The task is to find, among 12 crystals of space group P3m1, one with an elastic constant C13 of 84 GPa within 6 GPa. Candidates are calculated one after another using PET-OMAD-S in UPET 0.3.1. From previous calculations we already know the formation energy of each candidate. These values are collected in the following table.

```
candidate,formation energy (eV/atom)
Al3SbAs2,-0.2965
HgBiS2,-0.0228
Hg4Te2SeS,-0.1371
Zn3Hg3Se5S,-0.4155
HfTi5CN5,-1.7892
Ga2SbP,-0.1868
ZnBeCdTe3,-0.3211
Zn2Hg2SeS3,-0.4454
Hf5NbAl2C4,-0.8075
AuPdSnSb,-0.3257
Ta2WMo2C5,-0.2576
Si2SnPbC2,0.4476
```

To guide the choice, we rely on earlier results for crystals of space group P3m1: where the formation energy is higher, the elastic constant C13 is mostly lower. The search begins with Al3SbAs2, for which the result is 33 GPa. This is too low, so the next candidate should have a lower formation energy: Hf5NbAl2C4, with -0.8075 eV/atom. It gives 85 GPa. That is within the tolerance, so the search ends here after two runs.